The task is to find, among 10 crystals of space group Cm, one with a mean nearest-neighbour distance of 2.0512 Å, to within 0.0300 Å. Each candidate is calculated separately with PET-MAD-S 1.6 in UPET 0.3.1.

The mean atomic mass of each candidate is already known and is listed in the table below.

| candidate | mean atomic mass (u) |
|---|---|
| Y3Al2InN6 | 43.3 |
| In4Sb3N | 104.8 |
| Al4Sb3P | 63.0 |
| AlGa2InAs4 | 72.6 |
| InAlN2 | 42.5 |
| Hg7Te5SeS | 153.8 |
| TaNb5Sb6 | 114.7 |
| B4SbAs3 | 48.7 |
| AlGa2In3N6 | 49.6 |
| Al2InSb2As | 81.2 |

Within crystals of space group Cm, the mean nearest-neighbour distance has mostly been larger where the mean atomic mass is higher, according to earlier results. This rule, limited to crystals of space group Cm, steers the choice of candidates.

1. The first candidate is Hg7Te5SeS, with a mean nearest-neighbour distance of 2.7329 Å.
2. Because this is too high, we try AlGa2InAs4, which has a lower mean atomic mass (72.6 u), and obtain 2.4777 Å.
3. The value is too high. A lower mean atomic mass should help, so InAlN2 (42.5 u) is next. Its result is 1.9583 Å.
4. A linear estimate from the last two results places the target near a mean atomic mass of 47.9 u. The closest remaining candidate is B4SbAs3, at 48.7 u. It gives 2.0879 Å.
5. Since the result lies above the target, we turn to a crystal with a lower mean atomic mass. This is Y3Al2InN6, at 43.3 u, and it gives 2.0509 Å.

The search ends with this crystal, after five runs.